Finding the share of Te replaced by S that gives Cd4Te3Se (Amm2) the wanted lattice parameter b

What we want is the share of Te replaced by S at which Cd4Te3Se (Amm2) has a lattice parameter b of 8.356 Å, give or take 0.040 Å. To find it, we run PET-OMAD-S calculations in UPET. Before guessing, remember that the setting can only be 0, 33.3, 66.7 and 100 %, because those are the runs we are able to do.

First we try 66.7 %, which gives 8.568 Å.

Higher than we want. A single run can't show the direction, so we take 100 % next and get 8.337 Å. That is within the tolerance, so we stop.